This entry seeks the share of Bi replaced by As at which AlGaBi2 (P-4m2) has a density of 4.851 g/cm³. A deviation of 0.200 g/cm³ is accepted. The runs use PBEsol in VASP. The permitted settings are 0, 25, 50, 75 and 100 %. Runs at other settings are not possible.

Run one is at 75 %. It gives 5.252 g/cm³. The target is lower. With one run only, the way to go is unclear. The next run is at 25 %. It gives 6.337 g/cm³.

Drawing a straight line through the last two results gives about 93 %. The closest setting available is 100 %. It yields 4.486 g/cm³. No available setting meets the target of 4.851 g/cm³. The two neighbouring settings 75 % and 100 % bracket it. Both results fall outside the tolerance. The nearest is 100 %, which gives 4.486 g/cm³. Linear interpolation puts the target near 88 %.